There are 11 bismuth-doped crystals that contain sulfur to choose from, and the one wanted has a maximum gap near the Fermi level of 1.308 eV, to within 0.050 eV. Its maximum gap near the Fermi level is found by calculations with r2SCAN in VASP, done for one candidate after another.

Earlier calculations give the change in volume per atom for every candidate, as shown in the following table.

```
candidate  crystal structure                      defect  change in volume (%)
HfSn3S8                 R-3m  Bi-doped, cell of 24 atoms                 2.166
BaAg2SnS4               I222  Bi-doped, cell of 32 atoms                 0.424
Ag3AsS4               Pmn2_1  Bi-doped, cell of 32 atoms                 2.762
Sn4Se3S5                 R3m  Bi-doped, cell of 24 atoms                 2.009
CdHgTeS                 Pmm2  Bi-doped, cell of 32 atoms                 1.748
AgCSN                   Pnnm  Bi-doped, cell of 32 atoms                 3.421
SiS2                  P2_1/c  Bi-doped, cell of 36 atoms                 3.896
SnSeS                 I4_1md  Bi-doped, cell of 24 atoms                 1.772
ZnS              zinc blende  Bi-doped, cell of 32 atoms                 3.237
Cd3HgSeS3                R3m  Bi-doped, cell of 32 atoms                 2.500
BeS              zinc blende  Bi-doped, cell of 54 atoms                 2.180
```

The choice of candidates was guided by a trend seen in earlier results for bismuth-doped crystals that contain sulfur: those with a larger change in volume per atom mostly have a larger maximum gap near the Fermi level.

The search starts with Bi-doped SnSeS, which gives 0.342 eV. This is too low, so the next candidate has a larger change in volume per atom: Bi-doped AgCSN, with 3.421 %. It gives 1.722 eV. A straight line through the two latest results points to a change in volume per atom near 2.926 %. The remaining candidate closest to this is Bi-doped Ag3AsS4 (2.762 %). The calculation yields 0.895 eV. The last two results give a straight line. The target lies at a change in volume per atom of about 3.091 %. Of the candidates left, Bi-doped ZnS is closest (3.237 %). It gives 1.689 eV. Taking the results so far together with the rule that guided the search, the crystal we were looking for should have a change in volume per atom between 2.762 % and 3.237 %. None of the remaining candidates falls in that range, so the search ends here without a match. The closest result was that of Bi-doped ZnS, at 1.689 eV.